Question: which of 10 crystals that contain iron has a density of states near the Fermi level of 1.840 states/eV per atom, within 0.040 states/eV per atom? We calculate the density of states near the Fermi level with PBE in VASP, one candidate at a time. Known mean nearest-neighbour distances of the candidates, from earlier calculations:

| candidate | mean nearest-neighbour distance (Å) |
|---|---|
| Fe2CuAuAs2 (P-4m2) | 2.49 |
| Fe6PtGe (P4/mmm) | 2.56 |
| FeB4 (Pnnm) | 1.77 |
| Ba2NbFeO6 (Pmm2) | 2.15 |
| Fe5Pt2Ru (Cmmm) | 2.63 |
| FeW2B2 (Immm) | 2.11 |
| TiFeCoNi (P4mm) | 2.48 |
| CdFe2Hg (Heusler) | 2.79 |
| Mn3Fe5 (Im-3m) | 2.44 |
| MgFeO3 (R-3) | 1.92 |

In earlier results for crystals that contain iron, mean nearest-neighbour distance and density of states near the Fermi level mostly rise together: a larger mean nearest-neighbour distance, a higher density of states near the Fermi level. That tells us where to look. First candidate: Ba2NbFeO6. Its density of states near the Fermi level comes out at 0.234 states/eV per atom. The value falls short. A larger mean nearest-neighbour distance should help, so Fe5Pt2Ru, at 2.63 Å. It gives 1.363 states/eV per atom. The result is below the target, so we move to a larger mean nearest-neighbour distance. CdFe2Hg has 2.79 Å and gives 1.823 states/eV per atom. So this is the crystal we were looking for.